### On the choice of strain along the line at right angles to a shortest lattice vector under uniaxial stress for a given effective hole mass of WMoO6 (single layer)

At what strain along the line at right angles to a shortest lattice vector under uniaxial stress does WMoO6 (single layer) attain an effective hole mass of 1.20 mₑ, to within 0.01 mₑ? Calculations with PBE in VASP are used to answer this. Within this study, a crystal can be evaluated at -2, -1, 0, +1 and +2 % only.

Starting at 0 %, one obtains 1.24 mₑ. The value is too high. Since one run alone does not indicate the direction, a further calculation is performed at +2 %. It yields 1.30 mₑ. A straight line through the last two results reaches the target at about -1.3 %. The nearest available setting, -1 %, gives 1.20 mₑ. This value satisfies the tolerance, and the search therefore ends.